Here's a search through 11 crystals that contain boron for a volume per atom of 13.356 Å³ (tolerance 0.500 Å³). Each volume per atom is a rev-vdW-DF2 calculation in Quantum ESPRESSO 7.5, done one candidate at a time.

Here are the candidates with their known mean atomic mass:

```
candidate,mean atomic mass (u)
Al2B2SbN3 (P-6m2),29.92
GaB3As2N2 (Pmm2),35.00
ScB7N8 (Amm2),14.54
AlB5N6 (P-62m),13.76
BSb (Fmm2),66.28
AlBP2 (P-6m2),24.93
BS (R-3m),21.44
AlB3P2N2 (P-6m2),18.67
AgAuB2C2 (P-3m1),58.41
BP (wurtzite),20.89
ScBN2 (P-3m1),20.95
```

Among crystals that contain boron, the earlier data show mean atomic mass and volume per atom mostly rising together: a higher mean atomic mass usually means a larger volume per atom. The choice of candidates follows that.

AlB5N6 comes first, at 9.590 Å³. Too low means going to a higher mean atomic mass. For Al2B2SbN3 (mean atomic mass 29.92 u) the result is 14.250 Å³. A straight-line fit to the last two points suggests a mean atomic mass of about 26.82 u. That makes AlBP2 (24.93 u) the best remaining pick, and it comes out at 21.040 Å³. AlBP2 went in the opposite direction to what the mean atomic mass suggested, so the mean atomic mass is only a rough guide. Since the result is above the target, I picked a crystal with a lower mean atomic mass, ScB7N8 with 14.54 u, and got 9.595 Å³. A straight line through the last two results puts the target at a mean atomic mass of about 17.95 u. Of the candidates left, AlB3P2N2 is closest (18.67 u), and it gives 13.455 Å³. This crystal fits 13.356 Å³, which means the search is over after five runs.